### Search among crystals that contain copper for a given formation energy

Which of 9 crystals that contain copper has a formation energy of -1.0091 eV/atom, within 0.0700 eV/atom? Runs with SevenNet-l3i5 in SevenNet 0.13.0 test one candidate at a time. Known values of mean nearest-neighbour distance from earlier calculations are given in the table for each candidate.

```
candidate    structure  mean nearest-neighbour distance (Å)
Zr3CuPd3Si2      P-62m                                 2.60
GaNiCuPt         F-43m                                 2.58
BaLaCuBO5         P4bm                                 1.87
NaCu3O2           R-3m                                 1.91
ZnCu3F8           Cmmm                                 1.99
Co3Cu3Sn2         Amm2                                 2.57
CuSiO3          Pmn2_1                                 1.67
Al2Cu           P4/mmm                                 2.51
CoNi2Cu2           R3m                                 2.50
```

Among crystals that contain copper, a larger mean nearest-neighbour distance mostly goes with a higher formation energy, according to earlier results. We use this to choose the next candidate.

The first candidate, Co3Cu3Sn2, gives 0.0428 eV/atom.

Too high. So the next candidate has a smaller mean nearest-neighbour distance. This is ZnCu3F8, at 1.99 Å. Result: -1.7361 eV/atom.

The result is too low. Next is a crystal with a larger mean nearest-neighbour distance: CoNi2Cu2, with 2.50 Å. It gives 0.0223 eV/atom.

Result: no match found. The target was -1.0091 eV/atom. The search rule and the completed runs place the expected mean nearest-neighbour distance between 1.99 Å and 2.50 Å. None of the remaining candidates falls in that interval. Closest value: -1.7361 eV/atom, for ZnCu3F8.